The aim here is to find the share of As replaced by P at which the density of As (R-3m) reaches 3.36 g/cm³ within 0.10 g/cm³, using LDA calculations in CP2K 2026.2. Runs are available at 0, 25, 50, 75 and 100 % and at no other settings, which means the setting in question can only be one of these.

The initial run is made at 50 % and gives 4.90 g/cm³. Since the value is too high and one run cannot indicate the direction, a second calculation is carried out at 100 %, with a result of 3.43 g/cm³. Since the value is within the tolerance, the search ends at this run, having used two runs in total.